Selecting from crystals of three elements by density

I wanted to find which of 12 crystals of three elements has a density of 7.696 g/cm³, within 0.300 g/cm³, calculating the density for one candidate at a time with PBEsol in the unnamed code.

The table below lists the mean atomic mass of each candidate, which was already known.

```
candidate          mean atomic mass (u)
Fe5CoNi4 (P2/m)                   57.29
CuAg2Ir9 (Pm)                    167.44
LaTaO4 (Cmc2_1)                   63.98
PdPtSi (Pm)                      109.86
TiTa2N3 (P-6m2)                   75.30
LaVO4 (I4_1/a)                    42.31
Zn2SnO4 (Imma)                    44.78
SnSeS (P4/mbm)                    76.58
VCrN2 (I4mm)                      32.74
Sc4GaN5 (R-3m)                    31.96
Zn2HgTe3 (P6_3mc)                119.02
Al3NiRu (I4mm)                    48.14
```

Earlier results for crystals of three elements show that those with a higher mean atomic mass mostly have a higher density. I use this to guide the choice.

My first calculation was for LaVO4. It gave 5.329 g/cm³. The result is below the target. Next came LaTaO4, with a higher mean atomic mass of 63.98 u, which gave 7.875 g/cm³. This crystal is the one I was looking for.